Among 11 crystals of four elements, one is sought whose density is 3.229 g/cm³ within 0.100 g/cm³. Calculations with PET-OMAD-S in UPET 0.3.1 are run on one candidate after another. The mean atomic mass of every candidate is already known and listed below.

| candidate | structure | mean atomic mass (u) |
|---|---|---|
| ZrTaWC3 | P3m1 | 82.01 |
| Al2GaAs2P | Imm2 | 50.75 |
| GeSnSeS | Amm2 | 75.59 |
| Y6AlGaN8 | C2/m | 46.39 |
| GaB3As2N2 | P3m1 | 35.00 |
| Sc6InSnC2 | Fm-3m | 52.73 |
| YGaBN3 | P3m1 | 35.24 |
| Al2In3Sb3As2 | Imm2 | 91.35 |
| GeSn2Te2Se | P-3m1 | 107.37 |
| Li4Al3GaC4 | P-43m | 18.87 |
| Zn6TeSe3S2 | C2 | 68.41 |

Among crystals of four elements, a higher mean atomic mass has mostly gone with a higher density in earlier results. That guides the choice here.

First up is Al2In3Sb3As2, with a density of 5.129 g/cm³. The result is too high. We move to Zn6TeSe3S2, whose mean atomic mass is lower at 68.41 u, and get 5.141 g/cm³. With Zn6TeSe3S2 the result moved further from the target, so the mean atomic mass is only a rough guide. We continue. Since the result is too high, we turn to Y6AlGaN8, which has a lower mean atomic mass (46.39 u). It gives 5.977 g/cm³. The result for Y6AlGaN8 moved away from the target, against the rule of thumb. So the mean atomic mass is not all that counts. Since the result is too high, we turn to Li4Al3GaC4, which has a lower mean atomic mass (18.87 u). It gives 3.181 g/cm³. This is the crystal we were looking for, so the search stops here.